This search goes through 10 crystals of two elements to find one with a bulk modulus of 57 GPa within 6 GPa. The calculations use optB86b-vdW in VASP, one crystal at a time.

The table below gives the mean nearest-neighbour distance of the candidates, as obtained in earlier calculations.

```
candidate,structure,mean nearest-neighbour distance (Å)
AlCo,CsCl type,2.46
HfGe,rock salt,2.71
MgO,wurtzite,1.98
Ga2Pt,antifluorite,2.58
LiZn,Fd-3m,2.65
AlN,zinc blende,1.90
YBi,rock salt,3.14
GaSb,zinc blende,2.67
NiSi2,fluorite,2.35
CuPd,CsCl type,2.59
```

Since earlier results for crystals of two elements show that a larger mean nearest-neighbour distance mostly goes with a lower bulk modulus, the mean nearest-neighbour distance serves as a guide in this search.

We start with AlCo, which gives 187 GPa. The result lies above the target. We therefore move to a larger mean nearest-neighbour distance and calculate YBi (3.14 Å), which yields 58 GPa. Since this is within the tolerance of the target, no further crystals need to be examined.